The question here is which of the 8 films that contain tellurium comes to an electron affinity of 3.438 eV, to within 0.030 eV. Calculations are done one candidate at a time, with PBEsol+D3 in GPAW. All structures were relaxed with r2SCAN in an earlier step, and were not relaxed again for these calculations. The candidates and their band gaps, as obtained in earlier calculations, are as follows:

| candidate | crystal structure | film | band gap (eV) |
|---|---|---|---|
| MgTe(10-10) | wurtzite | 15.8 Å | 2.389 |
| Mg5Te3Se2(100) | C2/m | 18.3 Å | 1.155 |
| BeCd4Te3Se2(010) | Cm | 4.3 Å | 2.336 |
| HgZnTe2(11-20) | R3m | 11.1 Å | 0.893 |
| MgCd2Te2Se(11-20) | P3m1 | 6.7 Å | 1.820 |
| Cs2TeCl6(111) | Fm-3m | 18.1 Å | 2.666 |
| ZnHgTeS(11-20) | P3m1 | 8.6 Å | 1.209 |
| ZnHgTeSe(11-20) | R3m | 4.3 Å | 1.930 |

Among films that contain tellurium, a larger band gap has mostly gone with a smaller electron affinity in earlier results. The search used this as a guide.

First candidate: ZnHgTeS(11-20), 4.369 eV.

To bring the value down, a candidate with a larger band gap is needed. Cs2TeCl6(111), whose band gap is 2.666 eV, gives 3.424 eV.

This crystal meets the target within the tolerance, and the search finished after two runs.